The task was to set the biaxial strain in the (010) plane so that LaAsP2 (C2/m) had a density of 5.363 g/cm³, within 0.020 g/cm³. Calculations with r2SCAN in VASP 6.6.1 answered it. We could run the calculations at -3, -1.5, 0, +1.5 and +3 % and at no other settings.

The first run was at 0 %. It gave 5.323 g/cm³. Stretching a crystal usually lowers its density. The value so far was too low, so this fixed the side to search. We ran -1.5 % and obtained 5.405 g/cm³. No setting met the tolerance. The target of 5.363 g/cm³ lay between the results of two neighbouring settings, -1.5 % and 0 %. Of the two, 0 % came closer, with 5.323 g/cm³. Joining the two results by a straight line gave about -0.7 % for the target.